Here the question is which of 12 crystals of space group R3 reaches a band gap on the k-point mesh of 3.8 eV within 0.1 eV, answered by calculating one candidate at a time with PBE+U in VASP. A gap below 0.1 eV counts as zero. The mean atomic mass is already known for every candidate and is listed below.

| candidate | mean atomic mass (u) |
|---|---|
| Co2RhSbO6 | 43.85 |
| ScV2SbO6 | 36.46 |
| ScNbCo2O6 | 35.17 |
| Gd10Zn4Ru3Os3 | 135.40 |
| LiYCo6O8 | 36.09 |
| Mg3Mn3B4O12 | 21.50 |
| ScFe2BiO6 | 46.16 |
| Ni3PO4F3 | 29.82 |
| InCo2AsO6 | 40.36 |
| MnAl2BiO6 | 41.39 |
| MnCrSb2O6 | 44.64 |
| Co3PO4F3 | 29.89 |

Earlier results for crystals of space group R3 show that those with a higher mean atomic mass mostly have a smaller band gap on the k-point mesh. This trend guided the choice of candidates.

To begin, Gd10Zn4Ru3Os3 is taken, giving a band gap on the k-point mesh of 0.0 eV.

Since the value is below the target, the next choice is ScFe2BiO6, whose mean atomic mass is lower at 46.16 u. The result is 2.3 eV.

Since the value falls short, a candidate with a lower mean atomic mass comes next. That is Ni3PO4F3 (29.82 u), which gives 3.8 eV.

Because this result lies within the tolerance, this crystal is the one sought, identified after three runs.